The task: find, among 16 crystals of four elements, one with a minimum direct gap of 0.845 eV, to within 0.040 eV. Each candidate is calculated separately with LDA in GPAW 26.7.0. These calculations start from structures relaxed with rev-vdW-DF2. The mean atomic mass is already known for each candidate. The table lists it.

```
candidate    structure  mean atomic mass (u)
ZrPtSnSe6           R3                  97.6
GeSnTeSe            Pm                  99.5
GeBiSbTe4       P2_1/m                 130.5
Ge2BiSb3Te8         Cm                 124.3
ZnGeSn2O4           Cm                  54.9
SnPbI2Br2           Pm                 123.3
GeBi2Sb2Te7      P-3m1                 135.6
Ge2BiSbS5         P3m1                  70.7
SnPb2Te2Se        P3m1                 144.5
Pb4Te2SeS           Pm                 149.4
FeTe2C2N2         C2/m                  51.9
Al2B3PN4            Cm                  17.3
MgGeTeSe         P-6m2                  75.9
GaB3P2N2            Cm                  24.0
GaGe2BiS5         P3m1                  64.9
WMo3Te4Se4          Pm                 108.2
```

In crystals of four elements, mean atomic mass and minimum direct gap mostly move in opposite directions: a higher mean atomic mass goes with a smaller minimum direct gap. Earlier results show this, and we use it here.

For ZrPtSnSe6, the first candidate, the minimum direct gap is 0.717 eV. Below the target. Next candidate: MgGeTeSe, with a lower mean atomic mass of 75.9 u. Result: 0.850 eV. This is the crystal we wanted. It took two runs.